### Selecting among crystals of space group C2 by minimum direct gap

This section identifies which of 14 crystals of space group C2 reaches a minimum direct gap of 4.311 eV to within 0.200 eV. Each candidate is calculated in turn with r2SCAN in VASP 6.6.1.

The table below gives the known mean atomic mass for every candidate.

| candidate | mean atomic mass (u) |
|---|---|
| Ti2SnO6 | 34.49 |
| Li4HfCO6 | 26.19 |
| ZnCu2GeSe2S2 | 60.90 |
| K2Hg3Ge2S8 | 72.11 |
| MgBe3Ge4P8 | 36.85 |
| MgZn2CdSi2O8 | 32.26 |
| SiGeO4 | 27.45 |
| MgCu2GeSe2S2 | 55.76 |
| Ti2GeO6 | 29.37 |
| Li4TiCO6 | 15.30 |
| ZrSeS | 67.42 |
| Li4ZrCO6 | 18.92 |
| Li3Cu5O4 | 33.55 |
| LaTa2AlS8 | 65.36 |

Earlier results for crystals of space group C2 show that those with a higher mean atomic mass mostly have a smaller minimum direct gap. This guides the choice of candidates.

1. As the first candidate, MgZn2CdSi2O8 has a minimum direct gap of 3.277 eV.
2. Since the result falls short of the target, the next candidate has a lower mean atomic mass. This is Li4ZrCO6 (18.92 u), which gives 4.950 eV.
3. Drawing a straight line through the last two points gives a mean atomic mass of about 24.02 u for the target. Li4HfCO6, with 26.19 u, is the nearest of those left and gives 4.991 eV.
4. With Li4HfCO6, the result departs further from the target, contrary to expectation. Factors other than the mean atomic mass therefore matter, and we continue. To lower the result, we select Ti2GeO6, with a higher mean atomic mass of 29.37 u. Its value is 4.344 eV.

The value for Ti2GeO6, 4.344 eV, meets the target of 4.311 eV after four runs.